**A search among crystals of four elements for a given mean nearest-neighbour distance**

Which of 11 crystals of four elements has a mean nearest-neighbour distance of 2.76 Å, within 0.03 Å? The mean nearest-neighbour distance is calculated with PBEsol in VASP, one candidate at a time.

Known values of mean atomic mass for all candidates are given below.

| candidate | structure | mean atomic mass (u) |
|---|---|---|
| LuNi2SiB2 | I4/mmm | 57.0 |
| Zn3PbSe2S2 | Cmm2 | 78.2 |
| Li2Ag4GeSn | P4/mmm | 79.6 |
| Ba2BiSbO6 | C2/m | 70.1 |
| BaSrPt2As2 | P-3m1 | 127.5 |
| Si2Ge3Pb2C | Fmm2 | 87.6 |
| ZrNb2Mo3N6 | P3m1 | 54.1 |
| ZrHf2MoO8 | P-42m | 56.0 |
| Cr2MoCN2 | Amm2 | 40.0 |
| LaCuTeS | P2_1/c | 90.5 |
| Sc2CuGeN4 | P-6m2 | 35.3 |

In earlier results for crystals of four elements, the mean nearest-neighbour distance is mostly larger when the mean atomic mass is higher. This relation is used to select the next candidate. For Sc2CuGeN4, the first candidate, the mean nearest-neighbour distance comes out as 2.01 Å. The result is too low. The next candidate, Si2Ge3Pb2C, has a higher mean atomic mass (87.6 u) and gives 2.20 Å. With the result too low, the search turns to a higher mean atomic mass. BaSrPt2As2, with 127.5 u, gives 2.76 Å. The search ends here, since this crystal meets the target within the tolerance.